The question is simple to state: what thickness of a film with (110) faces gives AlN (zinc blende) a mean nearest-neighbour distance of 1.855 Å, to within 0.001 Å? Calculations with PBE in VASP provide the answer. I can only run the calculation at the following settings: 4.7, 6.2, 7.8 and 9.3 Å.

I begin at 6.2 Å, which gives 1.832 Å. That is too low, and a single run does not tell me which way to go, so I make a second run at 4.7 Å. It gives 1.830 Å. That moved the value away from the target, so I turn around and go to 7.8 Å, which gives 1.851 Å. The direction was right and the step too small. At 9.3 Å, further on, the value is 1.855 Å. That meets the tolerance, and the search is complete.

I collect every run described above in the following table, in the order in which they were made.

\begin{tabular}{lr}
\hline
thickness (Å) & mean nearest-neighbour distance (Å) \\
\hline
6.2 & 1.832 \\
4.7 & 1.830 \\
7.8 & 1.851 \\
9.3 & 1.855 \\
\hline
\end{tabular}